Band gap as the selection criterion among crystals of space group C2 that contain arsenic

Among 11 crystals of space group C2 that contain arsenic, one with a band gap of 0.932 eV, within 0.090 eV, was sought. Candidates were calculated one after another with PBEsol in GPAW.

The mean atomic mass of each candidate was already known and is listed below.

| candidate | mean atomic mass (u) |
|---|---|
| MgCdAs2O7 | 36.2 |
| AlCuAs2P2 | 50.4 |
| AlGaAg2As2I2 | 89.5 |
| Zn2Pb2As3P | 100.1 |
| Al3In2As5 | 68.5 |
| AuAsP2O7 | 40.5 |
| KCrAs2S7 | 42.3 |
| MgZnAs2O7 | 32.0 |
| Nb4AsP3 | 67.4 |
| Al2GaIn2As5 | 72.8 |
| MgHgAs2O7 | 44.2 |

The search drew on earlier results for crystals of space group C2 that contain arsenic, in which a higher mean atomic mass mostly coincided with a smaller band gap.

Candidate 1, AuAsP2O7, gave a band gap of 2.028 eV. Too high. A higher mean atomic mass was sought, and Al3In2As5, at 68.5 u, gave 0.960 eV. The match was found here, after two runs.